We looked for the biaxial strain in the (001) plane that brings the density of states near the Fermi level of LaCd2Ru2B (P4/mmm) to 0.614 states/eV per atom (tolerance 0.008 states/eV per atom), calculating with r2SCAN in the unnamed code. We can carry out calculations at 0, +1.5, +3 and +4.5 %, and at no other settings.

At +3 % the result is 0.517 states/eV per atom. The value is below the target. With only one point the direction is unclear, so a second run at +1.5 % was made, giving 0.572 states/eV per atom.

Drawing a straight line through the last two results suggests about +0.4 %. The nearest setting we can use is 0 %, giving 0.616 states/eV per atom. That falls within the tolerance, which ends the search after three runs.